# Volume per atom of Ir (fcc) as a function of share of Ir replaced by Ru

At which share of Ir replaced by Ru does the volume per atom of Ir (fcc) reach 14.32 Å³, within 0.03 Å³? Calculations with PBE in VASP answer this question. At present, runs can be set up at 0, 25, 50, 75 and 100 % only.

The search begins at 0 %, which gives 14.51 Å³. A value that is too high, from a first run at an extreme setting, leaves settings on one side only. Next in line was 25 %, which gave 14.31 Å³. The target of 14.32 Å³ is met within the tolerance, and no further runs are needed. By interpolation, the value of exactly 14.32 Å³ corresponds to about 23.8 %.